Which of 10 crystals that contain nitrogen reaches a minimum direct gap of 2.778 eV, within 0.080 eV? To answer this, I computed the minimum direct gap of one candidate at a time with PBEsol+D3(BJ) in GPAW 26.7.0. For the geometries, I used structures relaxed beforehand with a different method, PBE+D3(BJ).

The mean atomic mass of each candidate is already known and is listed in the table below.

```
candidate	mean atomic mass (u)
GaAlN2 (P-6m2)	31.2
AlB3PN3 (Pmm2)	16.6
GaN (wurtzite)	41.9
InBAsN (P-6m2)	53.6
AlGa2B3N6 (Amm2)	23.6
InB3PN3 (Pmm2)	27.5
AlGa2B3N6 (P-6)	23.6
AlB3N4 (Pmm2)	14.4
B2PN (P-6m2)	16.7
AlB5N6 (Amm2)	13.8
```

Earlier results for crystals that contain nitrogen show that those with a higher mean atomic mass mostly have a smaller minimum direct gap. I used this trend to guide the choice of candidates.

I started the search with GaAlN2, whose minimum direct gap came out as 2.008 eV.

The result lies below the target, which calls for a lower mean atomic mass. I took AlGa2B3N6 (Amm2), at 23.6 u, and its calculation gave 2.183 eV.

This is too low, so I turned to a crystal with a lower mean atomic mass: AlB3PN3, whose mean atomic mass is 16.6 u. It gave 1.399 eV.

The calculation for AlB3PN3 departs from the rule of thumb, moving away from the target. Other factors besides the mean atomic mass evidently play a role. I proceeded with the search. Since the result is below the target, the next candidate was AlB5N6, with a lower mean atomic mass of 13.8 u. This gave 2.790 eV.

This matches the target of 2.778 eV within the tolerance, so the search ended here after four runs.